At which pressure does MoSi2 (I4/mmm) have a lattice parameter c of 7.82 Å, to within 0.01 Å? We address this with r2SCAN calculations in VASP. Only the settings 0, 4, 8 and 12 GPa were available for the runs.

Run one is at 8 GPa, with a result of 7.75 Å. The result so far is too low. It is known that pressure usually shortens the lattice parameters. The next run therefore uses 4 GPa. It gives 7.78 Å.

The last two runs suggest, on a straight line, a setting of about -1.3 GPa. The closest available choice is 0 GPa, which gives 7.82 Å. The result falls within the tolerance. In total, the search took three runs.